## Screening indium vacancies in crystals that contain phosphorus for a given defect formation energy

Here we search 9 indium vacancies in crystals that contain phosphorus for a defect formation energy of 2.903 eV within 0.060 eV. We run SevenNet-l3i5 calculations in SevenNet, one candidate after the other.

Earlier calculations provide the maximum shift of a host atom for all candidates, listed here.

| candidate | crystal structure | defect | max. shift of a host atom (Å) |
|---|---|---|---|
| Al2In2AsP3 | R3m | In vacancy (next to 4 P), cell of 31 atoms | 0.294 |
| Ga5In2P7 | Imm2 | In vacancy, cell of 27 atoms | 0.306 |
| In6SbP5 | Cm | In vacancy (site 2 of 6), cell of 35 atoms | 0.440 |
| In4SbP3 | P-43m | In vacancy, cell of 31 atoms | 1.992 |
| In3As2P | P3m1 | In vacancy (next to 3 As and 1 P), cell of 23 atoms | 0.309 |
| Al3In3Sb4P2 | P3m1 | In vacancy (next to 4 Sb), cell of 35 atoms | 0.429 |
| In5AsP4 | R3m | In vacancy (site 5 of 5), cell of 29 atoms | 0.325 |
| In3AsP2 | P3m1 | In vacancy (next to 1 As and 3 P), cell of 23 atoms | 0.283 |
| In8As7P | I-42m | In vacancy (next to 3 As and 1 P), cell of 31 atoms | 0.347 |

Earlier results for indium vacancies in crystals that contain phosphorus show that those with a larger maximum shift of a host atom mostly have a lower defect formation energy. We use this to guide the choice.

The search starts at the In vacancy in Al2In2AsP3, and the defect formation energy we obtain is 3.073 eV. The result is above the target, so the next candidate should have a larger maximum shift of a host atom. We take the In vacancy in Al3In3Sb4P2, whose maximum shift of a host atom is 0.429 Å, and get 0.602 eV. From the last two results, a straight line suggests a maximum shift of a host atom of roughly 0.303 Å. Among the candidates still open, the In vacancy in Ga5In2P7 is closest with 0.306 Å. It gives 2.803 eV. After three runs, the search ends without a match. The results so far, together with the rule that guided the search, place the wanted crystal at a maximum shift of a host atom between 0.294 Å and 0.306 Å, but none of the untried candidates falls in that range. The closest result was that of the In vacancy in Ga5In2P7, at 2.803 eV.